Here is a search problem. Which of these 15 crystals of space group Pmmm has a density of states near the Fermi level of 0.53 states/eV per atom to within 0.02 states/eV per atom? We answer it with Quantum ESPRESSO 7.5 at the PBE level, one candidate after another. Keep in mind that the geometries come from an earlier relaxation with PBEsol. Each candidate's mean atomic mass is known in advance and listed here.

```json
[
  {"candidate": "Sc2ZrAs2Se2", "mean atomic mass (u)": 69.85},
  {"candidate": "Pb3Sb", "mean atomic mass (u)": 185.84},
  {"candidate": "Y2PICl2", "mean atomic mass (u)": 67.76},
  {"candidate": "Al7Pt", "mean atomic mass (u)": 47.99},
  {"candidate": "CoNiMo2", "mean atomic mass (u)": 77.38},
  {"candidate": "CoRuWMo", "mean atomic mass (u)": 109.95},
  {"candidate": "CoIrRuW", "mean atomic mass (u)": 134.02},
  {"candidate": "GaInNi4Sn2", "mean atomic mass (u)": 82.09},
  {"candidate": "Al4NiCu2Pt", "mean atomic mass (u)": 61.10},
  {"candidate": "TiNbV2Si4", "mean atomic mass (u)": 44.37},
  {"candidate": "TiAlCoIr", "mean atomic mass (u)": 81.50},
  {"candidate": "ZnInB4", "mean atomic mass (u)": 37.24},
  {"candidate": "Al7Cu", "mean atomic mass (u)": 31.55},
  {"candidate": "Hf2TiNbSi4", "mean atomic mass (u)": 76.26},
  {"candidate": "Y2PBrCl2", "mean atomic mass (u)": 59.93}
]
```

Among crystals of space group Pmmm, a higher mean atomic mass has mostly gone with a higher density of states near the Fermi level in earlier results, which tells us where to look.

First up is CoNiMo2, with a result of 0.76 states/eV per atom.

Since the result exceeds the target, the next candidate has a lower mean atomic mass. This is Al7Cu (31.55 u), which gives 0.39 states/eV per atom.

Drawing a straight line through the last two points, we expect the target near a mean atomic mass of 48.89 u. The closest candidate left is Al7Pt, at 47.99 u. Its result is 0.33 states/eV per atom.

The value for Al7Pt went the wrong way. This shows that the mean atomic mass is only a rough guide. Since the result is too low, Sc2ZrAs2Se2 comes next. Its mean atomic mass of 69.85 u is higher. The calculation gives 0.39 states/eV per atom.

Since the result is too low, Hf2TiNbSi4 comes next. Its mean atomic mass of 76.26 u is higher. The calculation gives 0.51 states/eV per atom.

This crystal meets the target, and we have found it after five runs.